This search finds the pressure for which the minimum optical phonon frequency of CaZn2O3 (P3m1) equals 39.90 cm⁻¹ within 2.00 cm⁻¹. Calculations: PBEsol, VASP 6.6.1. Calculations exist for 0, 3, 6 and 12 GPa and for no other settings.

The first run, at 0 GPa, gives 53.67 cm⁻¹. After a first run at the end of the range that came out too high, only one direction is left. 6 GPa gives 35.92 cm⁻¹.

Between 0 GPa and 6 GPa the value crosses the target. The next run, at 3 GPa, gives 45.24 cm⁻¹. We found no setting within the tolerance. The target of 39.90 cm⁻¹ lies between the values for 3 GPa and 6 GPa. Of these, 6 GPa is closer, at 35.92 cm⁻¹. Interpolating between the two gives roughly 4.7 GPa.